The task is to find which of 13 zinc-doped crystals that contain phosphorus has a change in volume per atom of -1.06 %, within 0.06 %. The change in volume per atom is calculated for one candidate at a time with PET-OMAD-S in UPET.

Values of the distance to the site's neighbours, known from earlier calculations, are available for every candidate:

\begin{tabular}{lrrr}
\hline
candidate & crystal structure & defect & mean distance to neighbours (Å) \\
\hline
AlP & zinc blende & Zn-doped, cell of 32 atoms & 2.353 \\
In3AsP2 & I4/mmm & Zn-doped, cell of 30 atoms & 2.643 \\
InB2As2P & P3m1 & Zn-doped, cell of 24 atoms & 2.340 \\
GaIn2P3 & Imm2 & Zn-doped, cell of 30 atoms & 2.364 \\
Ga4AsP3 & P-4m2 & Zn-doped, cell of 32 atoms & 2.374 \\
Ga6P5N & Cm & Zn-doped, cell of 36 atoms & 2.103 \\
GaInAsP & Cm & Zn-doped, cell of 36 atoms & 2.376 \\
GaIn5As4P2 & Cm & Zn-doped, cell of 24 atoms & 2.415 \\
AlGa2Sb2P & P3m1 & Zn-doped, cell of 24 atoms & 2.567 \\
Al3Ga2InP6 & Pm & Zn-doped, cell of 24 atoms & 2.363 \\
Al6As5P & Pm & Zn-doped, cell of 24 atoms & 2.413 \\
Al2GaInAs3P & Amm2 & Zn-doped, cell of 32 atoms & 2.424 \\
AlGa4AsP4 & R3m & Zn-doped, cell of 30 atoms & 2.350 \\
\hline
\end{tabular}

Among zinc-doped crystals that contain phosphorus, a larger distance to the site's neighbours mostly goes with a smaller change in volume per atom, according to earlier results. This guides the choice of candidates.

Calculation of Zn-doped Al2GaInAs3P comes first and gives -0.21 %. The result lies above the target. Next is Zn-doped AlGa2Sb2P, whose distance to the site's neighbours of 2.567 Å is larger, and the calculation gives -0.78 %. From the last two results, a linear estimate puts the target at about 2.637 Å in distance to the site's neighbours. Among those left, Zn-doped In3AsP2 is nearest at 2.643 Å, and its result is -1.10 %. The search ends with Zn-doped In3AsP2, whose result of -1.10 % meets the target.